Films with (11-20) faces that contain selenium and their ionisation energies: finding a match

We're looking among 9 films with (11-20) faces that contain selenium for one with an ionisation energy of 5.286 eV, give or take 0.050 eV. Each candidate is calculated with PBEsol in VASP, one after the other.

So before starting, here is the mean nearest-neighbour distance of each candidate, as found in earlier calculations.

| candidate | crystal structure | film | mean nearest-neighbour distance (Å) |
|---|---|---|---|
| Sn2SeS(11-20) | R-3m | 8.3 Å | 2.671 |
| ZnCd3Se2S2(11-20) | R3m | 6.2 Å | 2.450 |
| Sn3Te2Se(11-20) | P-3m1 | 4.4 Å | 2.835 |
| Mg3TeSeS(11-20) | P3m1 | 6.4 Å | 2.496 |
| MgZnSeS(11-20) | P3m1 | 6.0 Å | 2.353 |
| Bi2TeSe(11-20) | R-3m | 4.7 Å | 2.744 |
| GaAgTeSe(11-20) | P3m1 | 9.6 Å | 2.520 |
| ScTlSe2(11-20) | R-3m | 5.8 Å | 2.735 |
| SnPb4Se3S2(11-20) | R-3m | 4.2 Å | 2.719 |

Earlier results for films with (11-20) faces that contain selenium show that those with a larger mean nearest-neighbour distance mostly have a lower ionisation energy. That gives us a way to choose the next candidate.

The first candidate is Sn2SeS(11-20), which gives 4.555 eV. We're under the target, so the next candidate should have a smaller mean nearest-neighbour distance. Mg3TeSeS(11-20) has 2.496 Å, and it comes out at 5.638 eV. A linear estimate from the last two results points to a mean nearest-neighbour distance of roughly 2.553 Å. So we take GaAgTeSe(11-20), whose mean nearest-neighbour distance is 2.520 Å, and get 5.274 eV. That meets the target of 5.286 eV within the tolerance, so this crystal is the answer. The search took three runs.